Among 15 crystals of space group P-3m1, one with a band gap of 8.61 eV within 0.20 eV is the goal. We compute the band gap candidate by candidate with HSE06@PBE in GPAW 26.7.0. All calculations start from structures that PBE had already relaxed.

The following table gives the known mean atomic mass of all candidates.

```json
[
  {"candidate": "TlAu3O2", "mean atomic mass (u)": 137.9},
  {"candidate": "Ca2MgF6", "mean atomic mass (u)": 24.3},
  {"candidate": "La2YAl3O9", "mean atomic mass (u)": 39.4},
  {"candidate": "LuYO3", "mean atomic mass (u)": 62.4},
  {"candidate": "CsAu3O2", "mean atomic mass (u)": 126.0},
  {"candidate": "Lu2SO2", "mean atomic mass (u)": 82.8},
  {"candidate": "Al2GaN3", "mean atomic mass (u)": 27.6},
  {"candidate": "Na3I2Cl", "mean atomic mass (u)": 59.7},
  {"candidate": "CdPb2Te3", "mean atomic mass (u)": 151.6},
  {"candidate": "Sr2MgNb2PbO9", "mean atomic mass (u)": 49.1},
  {"candidate": "SrZn2As2", "mean atomic mass (u)": 73.6},
  {"candidate": "Cs2RbSn3I9", "mean atomic mass (u)": 123.3},
  {"candidate": "Cs4InTl3I8", "mean atomic mass (u)": 142.2},
  {"candidate": "AlIn2N3", "mean atomic mass (u)": 49.8},
  {"candidate": "Sr3Zr2HfO9", "mean atomic mass (u)": 51.2}
]
```

The search draws on a trend among crystals of space group P-3m1: in earlier results, those with a higher mean atomic mass mostly show a smaller band gap.

The search starts with Al2GaN3, whose band gap comes out at 3.30 eV. The value lies below the target, and Ca2MgF6, with a lower mean atomic mass of 24.3 u, comes next. The calculation yields 8.48 eV. This crystal is the one the search looks for, so the search ends.